Question: at which strain along [100] under uniaxial stress does the minimum direct gap of Al2SeS (Pmn2_1) reach 2.110 eV, within 0.005 eV? I answer it with r2SCAN calculations in VASP. Structure relaxation was done earlier, with PBE. I can only run the calculations at -1.6, -0.8, 0, +0.8 and +1.6 %.

I start at +1.6 %, which gives 2.018 eV. With the first run at an end of the range and its value too low, only settings on one side remain. I tried 0 % and got 2.072 eV.

Taking the last two points as a straight line puts the target at roughly -1.13 %, so I go to -0.8 %, the nearest setting. It gives 2.093 eV. A straight line through the last two runs reaches the target at about -1.45 %. The nearest available setting is -1.6 %, which gives 2.112 eV. Close enough to 2.110 eV. I stop the search after four runs.